# Finding the share of Te replaced by Se that gives NbBiTe4 (Pmn2_1) a set mean nearest-neighbour distance

We sought the share of Te replaced by Se at which the mean nearest-neighbour distance of NbBiTe4 (Pmn2_1) reached 2.674 Å to within 0.010 Å, using PBE+D3(BJ) calculations in GPAW. The search was limited to the settings for which runs were possible, namely 0, 25, 62.5, 87.5 and 100 %.

We started at 87.5 %, which gave 2.634 Å. As the value was too low and the direction unclear, we made a second run at 100 %. The result was 2.610 Å. Following a straight line through the previous two runs to about 67 %, we ran at the nearest setting, 62.5 %, and obtained 2.675 Å. That met the target. The final setting was 62.5 %, giving 2.675 Å, after three runs.